# Locating the pressure at which GeO2 (rutile) reaches a set minimum direct gap

Using VASP with TPSS, we vary the pressure for GeO2 (rutile) until its minimum direct gap comes to 1.581 eV, within 0.030 eV. The available runs cover 0, 3, 6, 9 and 12 GPa and no other settings.

The first run, at 0 GPa, gives 1.274 eV. Run one was made at the edge of the available settings. Its value was too low, which leaves settings on one side only. Setting 3 GPa comes next and gives 1.423 eV.

A linear estimate from the last two runs puts the target near 6.2 GPa. We run at 6 GPa, the closest available setting, and obtain 1.568 eV. That meets the target of 1.581 eV within the tolerance. The search ends after three runs.